# A target bulk modulus among crystals that contain silver

Here there are 10 crystals that contain silver, and the goal is the one whose bulk modulus comes to 73.15 GPa, within 4.00 GPa. Each candidate is calculated separately with AM05, using SIESTA. Earlier calculations provide the volume per atom for all of the candidates, collected in this table:

| candidate | volume per atom (Å³) |
|---|---|
| Ag3Pt (Cu3Au type) | 16.213 |
| TaAg2SbO6 (R-3) | 12.087 |
| InAg3 (Cu3Au type) | 18.120 |
| Cu3AgBr4 (P-43m) | 24.367 |
| InCd2AgSe4 (I-42m) | 28.125 |
| Ag3Au (Cu3Au type) | 16.944 |
| NaGa2AgTe4 (I-4) | 32.706 |
| CuAgBr2 (P-4m2) | 26.127 |
| AgBr (zinc blende) | 30.264 |
| Ag5Sn (R32) | 17.595 |

Earlier results for crystals that contain silver show that a larger volume per atom mostly goes with a lower bulk modulus, and we use that to pick the next candidate.

First up is Ag3Pt, which gives 139.95 GPa. We're above the target, so we pick CuAgBr2, whose volume per atom of 26.127 Å³ is larger. That gives 37.66 GPa. A straight line through the last two results puts the target at a volume per atom of about 22.687 Å³. Among the candidates left, Cu3AgBr4 comes nearest with 24.367 Å³, and it gives 42.39 GPa. We're below the target, so we pick InAg3, whose volume per atom of 18.120 Å³ is smaller. That gives 96.27 GPa. So here is where the search ends up. Going by the results so far and the rule we used to steer it, the crystal we want should have its volume per atom somewhere between 18.120 Å³ and 24.367 Å³, but none of the untried candidates falls in that window. After four runs, the closest we got was the value of InAg3, at 96.27 GPa.